Task: find the biaxial strain in the (111) plane that gives BaCaTi2O6 (Fm-3m) a volume per atom of 11.87 Å³, within 0.03 Å³. The answer comes from r2SCAN+SOC calculations done in the unnamed plane-wave code. The search is limited to the settings -1.5, -0.75, 0, +0.75 and +1.5 %, since runs are possible there and nowhere else.

The search starts at 0 %. The result is 12.12 Å³. The current result is too high, and stretching a crystal usually gives it more volume. The search therefore continues with -1.5 %, which gives 11.87 Å³. This result is close enough to the target, so no further run is needed.